There are 11 crystals that contain nickel to choose from. We want one with a maximum lasting d-shell moment of 1.77 μB, give or take 0.07 μB. We calculate one candidate at a time with PBEsol+DMFT in w2dynamics 1.1.5 on the bands of Quantum ESPRESSO 7.5. The structures used here come from an earlier relaxation with r2SCAN. The calculations assume a paramagnet at 600 K. Below is the maximum instantaneous d-shell moment of each candidate. These numbers are from earlier calculations.

| candidate | structure | max. instantaneous moment of a d shell (μB) |
|---|---|---|
| NiSiGe | P4/nmm | 0.979 |
| Ta4NiPt | I422 | 1.078 |
| Co2NiCuSn4 | C2/m | 1.373 |
| NiCuO2 | Pmmm | 1.867 |
| VNiO3 | R-3 | 1.874 |
| NbNi4P2 | P4_2/mnm | 1.745 |
| FeNiPt2 | P4/mmm | 2.979 |
| NiPdSi4 | P4/mmm | 0.980 |
| InNiAuSn | P3m1 | 0.959 |
| TaNi3 | I4/mmm | 1.034 |
| Sr2NiCuAs2 | P-6m2 | 0.952 |

Among crystals that contain nickel, a larger maximum instantaneous d-shell moment mostly goes with a larger maximum lasting d-shell moment. This is known from earlier results. It guided my choice.

First we calculate NbNi4P2. It gives 0.13 μB.

Since the result is too low, we look for a larger maximum instantaneous d-shell moment. FeNiPt2 has 2.979 μB. Its result is 2.81 μB.

This is too high. So we pick a crystal with a smaller maximum instantaneous d-shell moment: VNiO3, with 1.874 μB. It gives 1.81 μB.

That matches the target of 1.77 μB within the tolerance. The search ends with this crystal.